Here the lattice parameter b of Lu2Si2O7 (C2/m) should come out at 8.61 Å, within 0.03 Å. The unknown is the pressure. We search for it with r2SCAN-L runs in VASP. Bear in mind that the runs are limited to 0, 4, 8, 12 and 16 GPa.

At 0 GPa, the starting point, the value is 8.86 Å. The current value is too high. It is known that pressure usually shortens the lattice parameters. This points towards 4 GPa, which gives 8.75 Å. Fit a straight line to the last two points. It meets the target at about 9.1 GPa. So the next run is at 8 GPa, the nearest setting, and gives 8.62 Å. The result falls within the tolerance. No further runs are needed.

Here are all the runs from this section, listed in the order they were made.

| pressure (GPa) | b (Å) |
|---|---|
| 0 | 8.86 |
| 4 | 8.75 |
| 8 | 8.62 |